## The biaxial strain in the (010) plane that gives Si6GeC5 (Cm) a chosen volume per atom

Calculations with PBEsol, run in GPAW, were used to find the biaxial strain in the (010) plane that brings the volume per atom of Si6GeC5 (Cm) to 11.283 Å³, allowing a deviation of 0.030 Å³. For this question the available runs cover -4.5, -3, -1.5 and 0 % only.

The opening run is made at 0 % and comes out at 11.773 Å³.

The value so far is too high, and since stretching a crystal usually gives it more volume, the next setting to try is −1.5 %, which gives 11.490 Å³.

A linear estimate from the last two results puts the target near −2.6 %, so the next run is at −3 %, the closest setting available, and gives 11.278 Å³.

The answer is therefore −3 %, with a value of 11.278 Å³, reached in three runs.